We calculate the mean nearest-neighbour distance of 10 crystals that contain molybdenum one after the other with PBE+D3(BJ) in VASP, until a value lies within 0.0040 Å of 2.4415 Å.

The mean atomic mass of each candidate is already known and listed below.

| candidate | mean atomic mass (u) |
|---|---|
| TiMoSe2S2 (Pm) | 61.0 |
| Mo2TeS3 (P-3m1) | 69.3 |
| Ta2Mo2SeS7 (P3m1) | 71.4 |
| WMoTe2S2 (Cm) | 99.9 |
| MoN (WC type) | 55.0 |
| Ti3WMo2Se12 (P-62m) | 81.5 |
| TiPdMoSe6 (Cm) | 80.5 |
| Mo4Te3Se2S3 (P3m1) | 85.1 |
| VW2MoSe8 (P3m1) | 95.5 |
| ReMoTe2S2 (P-6m2) | 100.2 |

Within crystals that contain molybdenum, earlier results link a higher mean atomic mass to a larger mean nearest-neighbour distance in most cases. Candidates are chosen with this in mind.

The search begins with WMoTe2S2, which gives 2.5136 Å.

The result exceeds the target. Moving to a lower mean atomic mass, we take Mo4Te3Se2S3 (85.1 u), which gives 2.5435 Å.

The result for Mo4Te3Se2S3 departs from the expected trend, which shows that the mean atomic mass is only a rough guide. The search proceeds. Since the value is above the target, the next candidate has a lower mean atomic mass: Ta2Mo2SeS7 at 71.4 u, giving 2.4441 Å.

The search therefore ends: this is the crystal sought.